A target change in volume per atom and where to find it among point defects in crystals that contain oxygen

The task is to find, among 8 point defects in crystals that contain oxygen, one with a change in volume per atom of 4.26 % (within 0.50 %). Candidates are calculated one by one using LDA in ABINIT. From earlier calculations, we already know the distance to the site's neighbours of every candidate. The table lists them.

<table>
<tr><th>candidate</th><th>crystal structure</th><th>defect</th><th>mean distance to neighbours (Å)</th></tr>
<tr><td>InO</td><td>I4/mmm</td><td>25% Pb</td><td>2.29</td></tr>
<tr><td>ZnO</td><td>zinc blende</td><td>25% H</td><td>1.89</td></tr>
<tr><td>CuO</td><td>wurtzite</td><td>25% Ga</td><td>1.88</td></tr>
<tr><td>MgAl2O4</td><td>spinel</td><td>12.5% Se</td><td>2.33</td></tr>
<tr><td>HfGeO4</td><td>Cmmm</td><td>25% F, −0.8% biaxial strain in the (010) plane</td><td>2.07</td></tr>
<tr><td>PbO</td><td>P4/nmm</td><td>25% Ag</td><td>2.08</td></tr>
<tr><td>ZrO2</td><td>P4_2/mnm</td><td>25% F</td><td>2.26</td></tr>
<tr><td>Ba2TiSnO6</td><td>Fm-3m</td><td>16.7% P</td><td>2.40</td></tr>
</table>

We can use a trend seen before in point defects in crystals that contain oxygen: a larger distance to the site's neighbours mostly comes with a larger change in volume per atom. It points to the next candidate. For InO with 25% Pb, the first candidate, the calculation gives 9.52 %. That is above the target. A crystal with a smaller distance to the site's neighbours should help, so PbO with 25% Ag (2.08 Å) is next, giving -3.80 %. By a linear estimate, the target needs a distance to the site's neighbours of about 2.21 Å. Among the remaining crystals, ZrO2 with 25% F is closest at 2.26 Å. Its result is 4.48 %. This is the one. No further candidates are needed.